**Identifying crystals that contain oxygen with a target band gap**

The aim is to identify, from 13 crystals that contain oxygen, a crystal whose band gap equals 1.65 eV with a tolerance of 0.10 eV. Candidates are calculated one after another with revPBE in PySCF. Prior to these calculations, all structures were relaxed using PBEsol.

Known values of the mean atomic mass for all candidates are summarised as follows.

| candidate | structure | mean atomic mass (u) |
|---|---|---|
| CeO | rock salt | 78.1 |
| TiO2 | P3_221 | 26.6 |
| HfTiPb2O6 | P4/mmm | 73.7 |
| KLaTi2O6 | P4/mmm | 37.0 |
| Ba2HgTeO6 | Fm-3m | 69.9 |
| CsLaMoO5 | P4/nmm | 56.0 |
| AlGaO3 | Cm | 28.9 |
| Ba2ZrHfO6 | P4/mmm | 64.0 |
| ZnCuO2 | P3m1 | 40.2 |
| KCaZrNbO6 | F-43m | 35.9 |
| SrTiO3 | cubic perovskite | 36.7 |
| KScTi2O6 | P4/mmm | 27.6 |
| KCaNbPbO6 | F-43m | 47.5 |

In the case of crystals that contain oxygen, earlier work shows that a higher mean atomic mass is largely associated with a smaller band gap, and the search is steered accordingly.

For the first candidate, KCaZrNbO6, the calculated band gap is 2.36 eV. Since the result lies above the target, the next candidate should have a higher mean atomic mass. The choice is KCaNbPbO6 (47.5 u), giving 1.55 eV. The result agrees with 1.65 eV within the tolerance, so this crystal is the one sought.